Using PET-OMat-S in UPET 0.3.1, we calculate the maximum zone-centre phonon frequency without LO shift of 14 crystals that contain hafnium one by one until a value of 688 cm⁻¹, within 20 cm⁻¹, is found.

The mean nearest-neighbour distance of each candidate is known from earlier calculations and is listed below.

```
candidate   structure  mean nearest-neighbour distance (Å)
Hf3Ti2N5         Immm                                2.187
HfNbCN         I4_1md                                2.235
HfCoIr2Si4         Pm                                2.371
SrHfC4           C2/m                                1.694
ZrHf2VN4         Cmmm                                2.219
ZrHf4N5        I4/mmm                                2.259
Hf4NbN5          Immm                                2.238
Hf2NiRu        P4/mmm                                2.774
Hf6GaSn         P-6m2                                3.071
Hf3V2CN4         R-3m                                2.174
HfNiRuSi2       I-4m2                                2.445
HfTiC2         P4/mmm                                2.247
HfTi5C3N3          Pm                                2.144
HfV3O8           C2/m                                1.940
```

Among crystals that contain hafnium, a larger mean nearest-neighbour distance mostly goes with a lower maximum zone-centre phonon frequency without LO shift, according to earlier results. The search uses this trend.

We start with HfCoIr2Si4, which gives 435 cm⁻¹.

Since the result falls short of the target, the next candidate has a smaller mean nearest-neighbour distance. This is HfTi5C3N3 (2.144 Å), which gives 702 cm⁻¹.

It is the crystal that was looked for, and the search ends here.